**Target transverse strain for Mg3Sb2 (P-3m1): search over strain along [0001] under uniaxial stress**

For Mg3Sb2 (P-3m1), the strain along [0001] under uniaxial stress giving a transverse strain of −0.288 % within 0.030 % is located by calculations with PBEsol in SIESTA 5.4.2. Calculations are available only at the following settings: -1.6, -0.8, +0.8 and +1.6 %.

Run 1 is made at +0.8 % and gives −0.153 %.

It is known that a crystal that is stretched in one direction usually shrinks across it. As the value was too high, the search moved to +1.6 %, and the result was −0.303 %. This meets the target within the tolerance. In total, two runs were needed.